The task is to tune the strain along [100] under uniaxial stress for CdSn5O6 (Cm) until its band gap is 0.50 eV, give or take 0.01 eV. Each run is a PBE+D3(BJ) calculation in Quantum ESPRESSO. Runs are possible only at -1.5, -0.75, 0, +0.75 and +1.5 %.

First run: 0 %. Result: 0.42 eV. The result lies below the target. To see which way to move, we run at +1.5 %. The value there is 0.33 eV. The linear estimate from the last two runs is about -1.33 %. We take -1.5 %, the closest available setting. The result is 0.50 eV. That is close enough to 0.50 eV. We stop here.